# Biaxial strain in the (001) plane required for a target in-plane stress in Ti2CdPb (Pmmm)

The aim is to find the biaxial strain in the (001) plane at which the in-plane stress of Ti2CdPb (Pmmm) reaches -3.07 GPa, within 0.30 GPa. This is determined from PBEsol calculations in VASP. The available settings are limited to -1.5, -0.75, +0.75 and +1.5 %.

The search begins at +1.5 %, which gives 2.75 GPa. The next run uses +0.75 % and gives 1.41 GPa. It was chosen because the value so far is too high and more stretching needs more tensile stress. A straight line through the last two runs reaches the target at about -1.76 %. The nearest available setting is -1.5 %, which gives -3.01 GPa. This is within the tolerance, and the search ends here.